The question here is which of 13 crystals that contain aluminium has a bulk modulus of 88.5 GPa, within 4.0 GPa, with the bulk modulus calculated for one candidate at a time at the PET-OMat-S level in UPET.

Previous calculations have established the formation energy for each candidate, and the table that follows gathers these results.

| candidate | formation energy (eV/atom) |
|---|---|
| YHfNbAl (Pmm2) | 0.01 |
| Al5As3P2 (I-4m2) | −0.53 |
| Al3Cu (P4/mmm) | −0.09 |
| AlPd6BBi (P-6) | −0.38 |
| Al3GaB2N6 (P31m) | −1.03 |
| ZrHfAl2Ni2 (P-62m) | −0.65 |
| AlIn4Sb5 (Cm) | −0.11 |
| Al6Pt3Ir (P3m1) | −0.95 |
| Nb3Al3Ru2 (Pmm2) | −0.33 |
| Al3Co3CuPt (P4mm) | −0.49 |
| ZrTiAl6 (I4mm) | −0.43 |
| Ti2AlW (P4/mmm) | −0.28 |
| Hf5Al2C3 (R-3m) | −0.80 |

Among crystals that contain aluminium, earlier results indicate that a higher formation energy mostly goes together with a lower bulk modulus, which served as a guide in selecting the next candidate. The first calculation, for ZrHfAl2Ni2, returns 133.2 GPa. Because the last value is too high, AlPd6BBi is chosen next for its higher formation energy of −0.38 eV/atom, yielding 134.7 GPa. The result for AlPd6BBi has moved away from the target, contrary to the rule of thumb, so the formation energy is evidently not all that matters. As the result exceeds the target, the search turns to a crystal with a higher formation energy, namely Al3Cu (−0.09 eV/atom), and obtains 91.0 GPa. This crystal is therefore the one that was sought, and the search ended there.